**How to set the pressure so that Ta2C (CdI2 type) reaches a chosen mean nearest-neighbour distance**

To find the pressure that brings the mean nearest-neighbour distance of Ta2C (CdI2 type) to 2.1692 Å (within 0.0007 Å), I ran a series of PBEsol calculations with VASP 6.6.1. For this one, runs can be done at 0, 2.5, 5 and 7.5 GPa and nowhere in between.

A first calculation at 0 GPa comes out at 2.1794 Å. The value so far is too high. Since pressure usually brings the atoms closer together, the next setting to try is 5 GPa, and that gives 2.1692 Å. That meets the target within the tolerance, and the search ends here.